Finding a crystal with a given estimated Vickers hardness among crystals of space group P-43m

Our task is to find a crystal. It should have an estimated Vickers hardness of 23 GPa, within 1 GPa. The candidates are 16 crystals of space group P-43m, and we calculate them one by one with PBEsol in VASP 6.6.1.

Here is a table of the volume per atom for all candidates. The values come from earlier calculations.

\begin{tabular}{lr}
\hline
candidate & volume per atom (Å³) \\
\hline
Si7C & 17.19 \\
B4PN3 & 7.27 \\
Al3GaP4 & 20.39 \\
Al4AsP3 & 21.05 \\
B4As3P & 13.08 \\
AlGa3P4 & 20.20 \\
Ga4SbN3 & 14.97 \\
Si5Ge3 & 20.93 \\
Al4As3P & 22.27 \\
GaIn3P4 & 23.98 \\
Ga4As3N & 19.37 \\
Al4SbAs3 & 24.44 \\
B4AsP3 & 12.04 \\
AlIn3N4 & 14.07 \\
Ga3BN4 & 9.76 \\
Ga3InP4 & 21.35 \\
\hline
\end{tabular}

For crystals of space group P-43m, a larger volume per atom mostly goes with a lower estimated Vickers hardness. Earlier results show this. It helps us pick the next candidate.

Let us begin with B4PN3. Its estimated Vickers hardness is 40 GPa. The result is above what we want. We turn to Si7C, which has a larger volume per atom of 17.19 Å³. Its calculation gives 11 GPa. A linear estimate from the last two results places the target near a volume per atom of 13.09 Å³. The closest remaining candidate is B4As3P, at 13.08 Å³, giving 20 GPa. A straight line through the last two results puts the target at a volume per atom of about 11.71 Å³. Of the remaining candidates, B4AsP3 comes nearest (12.04 Å³), and it gives 23 GPa. This is the crystal we were looking for. The search stops here.